The task was to find, by calculation with PBEsol in VASP, the biaxial strain in the (001) plane at which AuPdSn8 (C222) has a density of states near the Fermi level of 0.44 states/eV per atom within 0.01 states/eV per atom. I should mention that the geometries were relaxed with PBE before these calculations were done. I should say that runs are possible at -2, -1, 0, +1 and +2 % and at nothing in between.

At 0 %, the first calculation gave 0.42 states/eV per atom. This is below the target, but a single run doesn't show which way to move. A second run at −1 % gave 0.40 states/eV per atom. A linear estimate from the last two runs gives about +1.0 %. The next run was therefore at +1 %, the nearest available setting, with a result of 0.44 states/eV per atom. That meets the target within the tolerance, so there was no need to go further. In all, the search used three runs.